## Dependence of the uniaxial stress of Li2Se (antifluorite) on strain along [111] under uniaxial stress

The question is which strain along [111] under uniaxial stress brings the uniaxial stress of Li2Se (antifluorite) to 0.670 GPa, within 0.100 GPa. It is answered by PET-MAD-S 1.6 calculations carried out with UPET. Runs are available at -2, -1, +1 and +2 % and at no intermediate or further settings.

Starting at -1 %, the calculated value is -0.657 GPa.
Because more stretching needs more tensile stress, a value that is too low indicates which side to search. The next setting was +1 %, and the result was 0.717 GPa.
This is sufficiently close to the target of 0.670 GPa, so the search ends after two runs.
Interpolated between the calculated points, the setting for exactly 0.670 GPa is about +0.93 %.